Search among crystals that contain selenium for a given mean nearest-neighbour distance

The question is which of 16 crystals that contain selenium reaches a mean nearest-neighbour distance of 2.5563 Å to within 0.0300 Å. Candidates are calculated one after another with PBEsol in GPAW 26.7.0.

Below is the known mean atomic mass of every candidate.

| candidate | mean atomic mass (u) |
|---|---|
| FeHSe2 (Pnma) | 54 |
| Zn2HgSe3 (Immm) | 95 |
| Hf2SeN2 (P-3m1) | 93 |
| Zn3CdSeS3 (P3m1) | 60 |
| TiPbSeO2 (P4/mmm) | 73 |
| Sn3Se2S (Immm) | 91 |
| LaAlSe3 (I-4m2) | 81 |
| Ga2Tl2SeS3 (Pma2) | 90 |
| Mg3HgSeS3 (P3m1) | 56 |
| Ge3Sn3Te3SeS2 (Cm) | 92 |
| CdPb3Te3Se (Pmmm) | 149 |
| Hf4TeSe2S5 (Cm) | 97 |
| Mg3TeSe2 (P6_3mc) | 60 |
| Si3SnSe8 (P-4) | 70 |
| ZrSe (NiAs type) | 85 |
| Cs2SnSe3 (C2/m) | 104 |

Within crystals that contain selenium, the mean atomic mass and the mean nearest-neighbour distance have so far tended to rise together, those with a higher mean atomic mass mostly having a larger mean nearest-neighbour distance. This informs the selection.

The first candidate is Mg3HgSeS3, and its mean nearest-neighbour distance comes out at 2.4778 Å. Too low. Moving to a higher mean atomic mass, the search takes Zn3CdSeS3, whose mean atomic mass is 60 u, and obtains 2.3509 Å. The outcome for Zn3CdSeS3 runs counter to the expected tendency. Clearly more than the mean atomic mass matters here. The search is continued. Since the value lies below the target, TiPbSeO2 is chosen for its higher mean atomic mass of 73 u. Its result is 2.2661 Å. For TiPbSeO2 the value moved in the wrong direction. The mean atomic mass is thus not the only factor, and further candidates are calculated. Since the value lies below the target, Hf4TeSe2S5 is chosen for its higher mean atomic mass of 97 u. Its result is 2.5810 Å. The result matches the target of 2.5563 Å, so this crystal is the one looked for, found after four runs.